Tuning the strain normal to the plane of Al2GaInO6 (R3) by biaxial strain in the (0001) plane

The aim is to find the biaxial strain in the (0001) plane at which the strain normal to the plane of Al2GaInO6 (R3) reaches -1.0 %, within 0.1 %. Calculations with PBE in VASP answer this. The set of possible settings was limited to -1.6, -0.8, +0.8 and +1.6 %.

A first calculation at -1.6 % returns 1.1 %. The value obtained so far is too high. Since a crystal that is stretched in a plane usually gets thinner across it, the search moves to -0.8 %. This run gives 0.5 %.

The last step went the right way but not far enough. The next run is at +0.8 %, further on. It gives -0.5 %. Fitting a straight line to the last two runs points to about +1.60 %. We take +1.6 % as the nearest option. The result is -1.0 %. The result falls within the tolerance. In total, the search took four runs.